We are looking for an effective electron mass of 0.67 mₑ, within 0.03 mₑ, among 11 crystals of three elements. The effective electron mass is calculated for one crystal at a time, with PBEsol in the unnamed plane-wave code.

For each candidate, the band gap is known from earlier calculations and is shown in the table.

| candidate | structure | band gap (eV) |
|---|---|---|
| LuBiO4 | I4_1/a | 0.613 |
| SrCa2As2 | P-3m1 | 1.439 |
| Cs4Br3Cl | Im-3m | 4.568 |
| MnCd3Te4 | P-43m | 0.542 |
| LuVO4 | I4_1/amd | 2.915 |
| HfGeO4 | C2/m | 3.441 |
| LiCuS | P-42m | 0.694 |
| Ca3Nb2O8 | C2/m | 4.039 |
| Ag2SiTe3 | Cmc2_1 | 0.456 |
| LaAlO3 | R-3c | 3.940 |
| In2SeS | Pmn2_1 | 0.597 |

Earlier results for crystals of three elements show that those with a larger band gap mostly have a larger effective electron mass. We use this to guide the choice. The first candidate is In2SeS. Its effective electron mass comes out as 0.22 mₑ. Since the result is too low, LuVO4 comes next. Its band gap of 2.915 eV is larger. The calculation gives 1.09 mₑ. Drawing a straight line through the last two points, we expect the target near a band gap of 1.796 eV. The closest candidate left is SrCa2As2, at 1.439 eV. Its result is 0.66 mₑ. This crystal meets the target, and we have found it after three runs.